Target: a density of states near the Fermi level of 0.272 states/eV per atom ± 0.009 states/eV per atom. Candidates: 12 crystals of space group Immm that contain carbon. Method: PBEsol, GPAW, one candidate per run. The candidates and their volume per atom, as obtained in earlier calculations, are set out below.

| candidate | volume per atom (Å³) |
|---|---|
| ZrHf2C3 | 12.4 |
| HfTa2C3 | 11.3 |
| Hf2TaC3 | 11.8 |
| Ta2NbC3 | 11.0 |
| TaNb2C3 | 11.0 |
| TiTa2C3 | 10.7 |
| Hf2Nb3CN4 | 11.0 |
| Ta2NbV2C5 | 10.2 |
| Nb3V2CN4 | 9.8 |
| Sc3RhC4 | 11.3 |
| Zr2Nb3CN4 | 11.1 |
| Ti2Nb3CN4 | 10.1 |

Earlier work on crystals of space group Immm that contain carbon shows that a larger volume per atom is mostly found together with a lower density of states near the Fermi level, and this is used to direct the search.

The first candidate is Ta2NbC3, and its density of states near the Fermi level comes out at 0.314 states/eV per atom.

This is too high, so a crystal with a larger volume per atom is taken next: HfTa2C3, with 11.3 Å³. It gives 0.277 states/eV per atom.

This is the crystal that was sought, and the search ends.